## Screening crystals of space group Pmmn that contain oxygen for a target density

Which of 11 crystals of space group Pmmn that contain oxygen has a density of 6.61 g/cm³, within 0.20 g/cm³? To find out, the density is calculated with r2SCAN+rVV10 in the unnamed plane-wave code, one candidate at a time. What is known beforehand is the mean atomic mass of each crystal, listed in the table below.

```
candidate  mean atomic mass (u)
VClO                       34.1
HfTiO4                     48.4
Ta2O5                      63.1
CaCo2O4                    31.7
CdCo2O4                    42.0
Nb2O5                      38.0
MgCo2O4                    29.5
CrClO                      34.5
ZrHfO4                     55.6
HfNbO4                     55.9
V2O5                       26.0
```

Earlier results for crystals of space group Pmmn that contain oxygen offer a useful guide: among them, a higher mean atomic mass mostly goes with a higher density. That pattern shapes the choice of which candidate to try.

The search starts with MgCo2O4, which gives 5.21 g/cm³. The value lies below the target. A higher mean atomic mass is needed, and CrClO, with 34.5 u, gives 3.64 g/cm³. Against expectation, CrClO takes the value away from the target. The mean atomic mass alone cannot decide the matter, and the search goes on. Being too low, the result points towards a higher mean atomic mass, so ZrHfO4 is tried next. Its mean atomic mass is 55.6 u, and it yields 8.33 g/cm³. Joining the last two results with a straight line points to a mean atomic mass of about 47.9 u. Among those still untried, HfTiO4 (48.4 u) is nearest, and its result is 7.75 g/cm³. Being too high, the result points towards a lower mean atomic mass, so CdCo2O4 is tried next. Its mean atomic mass is 42.0 u, and it yields 6.68 g/cm³. The result sits close enough to the target to settle the matter, and the search ends with this crystal after five runs.